Which pressure puts the volume per atom of Li2Te (antifluorite) at 22.376 Å³, within 0.070 Å³? Calculations with PBE in SIESTA 5.4.2 settle it. Runs are only available at 0, 0.5, 1 and 1.5 GPa.

First run at 0.5 GPa, result 23.230 Å³.

Pressure lowers the volume per atom. With the current value too high, that points to 1 GPa, and the run there gives 22.859 Å³.

A linear estimate from the last two runs points to about 1.65 GPa, so I ran the nearest setting, 1.5 GPa: 22.380 Å³.

That is within the tolerance, so the search stops here.